The task is to find, among 14 single layers, one whose effective hole mass is 0.90 mₑ, within 0.07 mₑ. I calculate candidates one by one with r2SCAN+rVV10 in the unnamed plane-wave code. The band gap of each candidate is known from earlier calculations and appears in the table below.

```
candidate    band gap (eV)
WMoTe4               1.172
W4S3O5               1.522
ScInTe3              0.838
MoTe4Br              1.254
CoMoTeO6             1.651
WTe2                 1.178
PbBi2Te4             1.313
Th2SeS5              1.992
SnSb2Te2Se2          0.573
ZnPbO2               2.073
CrClO                1.650
MgMn2O8              2.096
Ag2WSe4              1.317
BiSbTe3              1.025
```

I let earlier results for single layers guide the choice. In those, the effective hole mass is mostly larger where the band gap is larger. My first calculation is for MgMn2O8 and gives 2.01 mₑ. Since the result lies above the target, I pick CrClO, whose band gap is smaller at 1.650 eV. It gives 0.89 mₑ. That is within the tolerance, so this is the crystal the search was for.